**On the pressure required for a given elastic constant C11 of CoSi (P2_13)**

The aim was an elastic constant C11 of 437.70 GPa for CoSi (P2_13), to within 2.00 GPa, by adjusting the pressure. The calculations used PBEsol in VASP 6.6.1. It should be said that the calculations are restricted to 0, 1.5, 3 and 4.5 GPa.

At 0 GPa, the calculation gives 408.19 GPa. With the first run at the end of the available range giving a value that is too low, all remaining settings lie on one side of it. Of these, 1.5 GPa is tried next and gives 419.30 GPa. Linearly, the target would be reached at about 4.0 GPa. The nearest setting available is 4.5 GPa, and it yields 441.97 GPa. Since the target is bracketed by 1.5 GPa and 4.5 GPa, I tried 3 GPa, which lies between them, and obtained 430.75 GPa. Neither 3 GPa nor 4.5 GPa gives a result within the tolerance, although the target of 437.70 GPa lies between their results and the two are neighbouring settings. The search therefore ends with no match. The better of the two is 4.5 GPa, at 441.97 GPa, and a straight line between the results would meet the target near 3.9 GPa.

Below is a summary of every run mentioned above, listed in the order in which it was made.

| pressure (GPa) | C11 (GPa) |
|---|---|
| 0 | 408.19 |
| 1.5 | 419.30 |
| 4.5 | 441.97 |
| 3 | 430.75 |